**Screening crystals that contain carbon by density of states near the Fermi level**

Among 10 crystals that contain carbon, the aim is to find one with a density of states near the Fermi level of 0.42 states/eV per atom, within 0.02 states/eV per atom, by calculating the density of states near the Fermi level with LDA in FLEUR for one candidate after another. Structural relaxation preceded these calculations and was done with rev-vdW-DF2.

Already known for each candidate is the mean atomic mass, given in the following table.

| candidate | structure | mean atomic mass (u) |
|---|---|---|
| BeHg2SiC2 | P-6m2 | 77.05 |
| Ge2SnC | P3m1 | 69.00 |
| V2Ge2SnC | P3m1 | 62.98 |
| B2TeC | P3m1 | 40.31 |
| Zr2Ge2SnC | P3m1 | 76.40 |
| SiGe2C | P3m1 | 46.34 |
| Si3GeSnC3 | P3m1 | 38.95 |
| TaSi3Ge2C2 | P3m1 | 54.31 |
| Tl2PbC2 | P-3m1 | 128.00 |
| Tl2HgC2 | P-3m1 | 126.67 |

Among crystals that contain carbon, a higher mean atomic mass has mostly gone with a higher density of states near the Fermi level in earlier results, and this guides the search.

Calculated first, V2Ge2SnC gives 0.76 states/eV per atom.

Since the result is too high, the next candidate has a lower mean atomic mass. This is Si3GeSnC3, at 38.95 u, and it gives 0.23 states/eV per atom.

On a straight line through the two latest results, the target lies near a mean atomic mass of 47.56 u. Among the remaining candidates, SiGe2C (46.34 u) is closest and yields 0.43 states/eV per atom.

The crystal thus meets the target within the tolerance, and the search ended.